The aim is to find, among 12 crystals that contain scandium, one with a maximum zone-centre phonon frequency without LO shift of 689 cm⁻¹ ± 30 cm⁻¹. Candidates are calculated one by one with MACE-MPA-0 in MACE. Earlier calculations provide the mean nearest-neighbour distance for all candidates. They are listed here.

```
candidate    structure  mean nearest-neighbour distance (Å)
LuYSc2O6          Imm2                                2.116
Sc2Ga4FeGe2     I4/mmm                                2.571
Sc2TaN3O          Immm                                1.948
ScPb2SbO6       P4/mmm                                2.184
ScSe         rock salt                                2.730
Sc3ZnGaCdO8        R3m                                2.063
Sc2TiBiO6          R32                                2.010
ScCu         CsCl type                                2.824
ScGaBN3             Cm                                1.741
Sc5InN6           C2/m                                2.237
ScPb2AsO6        Fm-3m                                2.090
Sc2In3B3N8          Pm                                1.794
```

Earlier data on crystals that contain scandium show a trend. A larger mean nearest-neighbour distance mostly comes with a lower maximum zone-centre phonon frequency without LO shift.

1. The search begins with Sc2In3B3N8. The calculated maximum zone-centre phonon frequency without LO shift is 948 cm⁻¹.
2. Too high. Next is LuYSc2O6, whose mean nearest-neighbour distance is larger at 2.116 Å. The result is 661 cm⁻¹.

This crystal is the one that was looked for.